### Target volume per atom of Ga2In2SbAs2P (C2) and the corresponding pressure

The question is at which pressure the volume per atom of Ga2In2SbAs2P (C2) comes to 25.25 Å³, within 0.10 Å³. It was answered by calculations with PBE+D3 using CP2K. Only the values 0, 2, 4 and 6 GPa can be sampled in the calculations.

At 0 GPa, the first calculation yielded 26.84 Å³. The result up to this point was too high. This, together with the fact that pressure lowers the volume per atom, led to 2 GPa being calculated next, and 25.95 Å³ was obtained.

A straight line through the last two runs reaches the target at about 3.6 GPa. The nearest available setting, 4 GPa, gave 25.22 Å³. With this, the target was reached to within the tolerance after three runs in total.